Among 10 films that contain tin, one with a surface energy of 0.98 J/m² within 0.04 J/m² is sought. Each candidate is calculated separately using PBEsol in VASP.

The following table gives the mean nearest-neighbour distance of every candidate. These values come from earlier calculations.

```
candidate	crystal structure	film	mean nearest-neighbour distance (Å)
Ni2CuSn(100)	Ama2	6.4 Å	2.5361
Sc2Ni2Sn(100)	P4/mbm	10.5 Å	2.5593
SnAs(001)	rock salt	11.4 Å	2.7701
PtSn4(001)	Ccce	6.4 Å	2.6393
NiCuAgSn(100)	Pmn2_1	8.7 Å	2.5867
NaSn2(100)	Fmmm	7.0 Å	3.1339
HgPtSn(110)	half-Heusler	6.8 Å	2.7406
MgCuSn(110)	half-Heusler	10.9 Å	2.6313
AlSnBrN2(100)	I-4m2	5.5 Å	2.0365
ZnCo2Sn(110)	P4/mmm	4.3 Å	2.4855
```

Among films that contain tin, a larger mean nearest-neighbour distance has mostly gone together with a lower surface energy in earlier results, and the choice was made accordingly.

The first candidate is HgPtSn(110), with a surface energy of 0.85 J/m².

Since the value is too low, the next candidate should have a smaller mean nearest-neighbour distance. PtSn4(001) (2.6393 Å) is chosen and gives 0.77 J/m².

This result for PtSn4(001) does not follow the rule of thumb, as it is further from the target. Other factors besides mean nearest-neighbour distance must matter. Because the result is too low, ZnCo2Sn(110) is calculated next, as its mean nearest-neighbour distance of 2.4855 Å is smaller. It gives 1.28 J/m².

From the last two results, a linear estimate gives roughly 2.5760 Å for the mean nearest-neighbour distance. The candidate left that comes nearest is NiCuAgSn(100) (2.5867 Å). It gives 1.14 J/m².

Too high a value calls for a larger mean nearest-neighbour distance. The next candidate, MgCuSn(110) with 2.6313 Å, gives 1.00 J/m².

The result matches the target of 0.98 J/m², so this is the crystal sought. The search took five runs.